**Search among crystals that contain molybdenum for a target formation energy**

Which of 9 crystals that contain molybdenum has a formation energy of −0.265 eV/atom, within 0.020 eV/atom? Candidates are calculated one by one, using r2SCAN in the unnamed code.

Values of mean nearest-neighbour distance from earlier calculations are available for all candidates and are given here.

```
candidate  structure  mean nearest-neighbour distance (Å)
InMo3         P4/mmm                                2.746
Ti3MoC4       I4/mmm                                2.152
AlMo3          Pm-3n                                2.546
WMoB            P3m1                                2.163
TiMo2Si6        C222                                2.514
Al2Mo         P6/mmm                                2.586
MoS3       ReO3 type                                2.332
Mo2PN          P-6m2                                2.275
MoSiGe          F222                                2.574
```

Past results for crystals that contain molybdenum suggest that a larger mean nearest-neighbour distance mostly means a higher formation energy, and this is used to guide the search. MoSiGe was calculated first and gives −0.154 eV/atom. Being too high, this points towards a smaller mean nearest-neighbour distance. The candidate TiMo2Si6, with a mean nearest-neighbour distance of 2.514 Å, gives −0.473 eV/atom. The straight line through the two latest results meets the target at a mean nearest-neighbour distance of about 2.553 Å. Among the remaining crystals AlMo3, with 2.546 Å, is closest, and its result is −0.259 eV/atom. This crystal fits the target, and the search stops here.